## Search for a wanted density among crystals of space group Cm

Among 12 crystals of space group Cm, the task is to find one with a density of 7.4 g/cm³, within 0.2 g/cm³. The density is calculated with PET-MAD-S 1.6+D3(BJ) in UPET 0.3.1, one candidate at a time. The table below lists the mean atomic mass of each candidate, which is already known.

```
candidate	mean atomic mass (u)
Al3GaO6	25
Sc4AlGa2InN8	36
HfSeS	97
W4SeS7	87
Sb4Te4SeS	111
In8TeSe6S	97
Sb4Te2Se3S	101
NaLi2Sc3N3Cl3	27
Al3As2P	44
Sb4Te3S3	97
MgZn5S6	45
Bi6Te3Se4S2	134
```

Among crystals of space group Cm, a higher mean atomic mass has mostly gone together with a higher density in earlier results, and the search uses this to choose the next candidate.

We start with Sb4Te4SeS, which gives 6.1 g/cm³. This is too low, so the next candidate has a higher mean atomic mass: Bi6Te3Se4S2, whose mean atomic mass is 134 u. It gives 7.4 g/cm³. That value is close enough to 7.4 g/cm³, so this crystal is the one sought, found after two runs.